At which biaxial strain in the (0001) plane does the band gap of Sn3SeS5 (P3m1) come to 0.519 eV, within 0.010 eV? The question was answered with LDA calculations carried out in CP2K. Runs are available at -2.25, -1.5, -0.75 and 0 % and at no other settings, which means the setting in question can only be one of these.

At −0.75 %, the first value obtained is 0.682 eV. As the result is too high and the direction of change is not yet known, the next run is placed at −2.25 %, which yields 0.521 eV. Since the value is within the tolerance, the search ends at this run, having used two runs in total.